Which of these 11 crystals that contain mercury has a maximum atomic spin moment of 1.484 μB, give or take 0.100 μB? One candidate at a time, PBEsol calculations in VASP 6.6.1 answer that. Based on earlier calculations, the candidates have the following volume per atom:

| candidate | volume per atom (Å³) |
|---|---|
| Co3NiCu3Hg (P-6m2) | 12.0 |
| Mn2NiHg3 (P4/mmm) | 16.4 |
| Fe2HgS4 (spinel) | 16.8 |
| ZnCrFeHg (P4mm) | 14.7 |
| MnHgTe2 (R3m) | 32.2 |
| V2HgS4 (spinel) | 19.1 |
| MnHg2Sn2 (Fmmm) | 22.3 |
| CrHg6 (Fm-3m) | 22.6 |
| MnHgSeS (R3m) | 20.2 |
| NaNdMgHg (F-43m) | 26.1 |
| MnHgTe2 (Cm) | 31.7 |

Going by earlier results for crystals that contain mercury, those with a larger volume per atom mostly have a larger maximum atomic spin moment. This guides which one to try. For CrHg6, the first candidate, the calculation gives 3.678 μB. That is too high, so a crystal with a smaller volume per atom comes next: Co3NiCu3Hg, whose volume per atom is 12.0 Å³. It gives 1.532 μB. With that, the search is over, since this crystal meets the target within tolerance.